The goal is a volume per atom of 22.7 Å³, within 0.4 Å³, and the candidates are 15 crystals that contain rhodium. Calculations with PET-OMat-S in UPET are done for one candidate at a time.

Below is a table of the candidates and their known mean atomic mass.

| candidate | mean atomic mass (u) |
|---|---|
| In2Rh (P4/mmm) | 110.8 |
| FeRh (CsCl type) | 79.4 |
| Ti3AlCoNiRh2 (Amm2) | 61.8 |
| Rh4PbAs (R-3m) | 115.6 |
| Al5Rh4Ir (P4/m) | 73.9 |
| LaRhSn3 (I4mm) | 119.6 |
| Fe2CoRh (P4/mmm) | 68.4 |
| NiRhPb4 (I422) | 165.1 |
| Al3CuPtRh (P4mm) | 73.7 |
| Cu2AgRh (Pmm2) | 84.5 |
| AlRhRuMo (P4mm) | 81.7 |
| Ti3Rh (Cu3Au type) | 61.6 |
| In2CuRh (P4/mmm) | 99.0 |
| Ni2Rh (CdI2 type) | 73.4 |
| RhRu5 (P-3m1) | 101.4 |

Since earlier results for crystals that contain rhodium mostly pair a higher mean atomic mass with a larger volume per atom, the mean atomic mass of each candidate serves as a guide to its volume per atom. The first candidate is RhRu5, and its volume per atom comes out at 13.8 Å³. Since the value is too low, the next choice is NiRhPb4, with a higher mean atomic mass of 165.1 u. The result is 22.6 Å³. This meets the target: NiRhPb4 gives 22.6 Å³. In total, two runs were needed.